The goal was to identify which of 11 crystals that contain mercury has a density of 5.87 g/cm³ to within 0.08 g/cm³. For this purpose, the density was calculated with PET-MAD-S 1.6+D3(BJ) in UPET 0.3.1, one candidate after another. For all candidates, the mean atomic mass is available in advance and is summarized below.

\begin{tabular}{lr}
\hline
candidate & mean atomic mass (u) \\
\hline
Mg2Cd3HgTe6 (C2) & 113 \\
HgCdSe2 (Cm) & 118 \\
HgCdTe2 (R3m) & 142 \\
Mg4HgTe5 (Imm2) & 94 \\
MgCdHgTe3 (C222) & 120 \\
CdHgTeSe (R3m) & 130 \\
CdHgS2 (Pmn2\_1) & 94 \\
Hg7Se2S5 (I-4m2) & 123 \\
ZnHgAsI (P3m1) & 117 \\
MgCdHgS3 (P3m1) & 72 \\
MgHg2Te2S (Imm2) & 119 \\
\hline
\end{tabular}

Earlier results for crystals that contain mercury show that those with a higher mean atomic mass mostly also have a higher density, and this trend guided the choice among the candidates.

The initial calculation, for MgCdHgS3, gives 4.93 g/cm³.

This is below the target, so we turned to a crystal with a higher mean atomic mass, namely Mg4HgTe5 (94 u), which gives 4.65 g/cm³.

The value for Mg4HgTe5 departs further from the target, against the expected trend, so the mean atomic mass evidently does not determine the outcome on its own. We nevertheless continued the search. As the value lies below the target, the search continued with MgCdHgTe3, which has a higher mean atomic mass of 120 u and gives 5.84 g/cm³.

The crystal thus meets the target of 5.87 g/cm³ within the tolerance and is the one the search was aimed at.